### Finding the right strain along [100] under uniaxial stress for a chosen band gap in BiSI (Pnma)

At which strain along [100] under uniaxial stress does the band gap of BiSI (Pnma) reach 1.65 eV, within 0.01 eV? Calculations with rev-vdW-DF2 in VASP can answer this. Runs were possible at a fixed set of settings only. These were -4.5, -3, -1.5 and 0 %.

At 0 %, the calculation gives 1.68 eV. The first run sat at one end of the range of settings, and its value was too high. That leaves only settings on one side. The next run uses -3 %. It gives 1.62 eV. Draw a straight line through the last two points. It reaches the target near -1.5 %. At -1.5 %, the nearest option, the result is 1.65 eV. The target is reached, and the search ends after three runs.